WMoSe4 (P-6m2): setting the mean nearest-neighbour distance by biaxial strain in the (0001) plane

Sought here is the biaxial strain in the (0001) plane that gives WMoSe4 (P-6m2) a mean nearest-neighbour distance of 2.524 Å within 0.001 Å. The values come from PBE+D3(BJ) in GPAW. Runs are possible only at -1, 0, +1 and +2 %.

With +2 % as the starting point, the value is 2.543 Å. The value so far is too high. Since stretching a crystal usually moves its atoms apart, the next run moves to +1 %, which gives 2.536 Å. A straight line through the last two runs reaches the target at about -0.7 %. The nearest available setting, -1 %, gives 2.524 Å. The target of 2.524 Å is met within the tolerance, and the search is complete after three runs.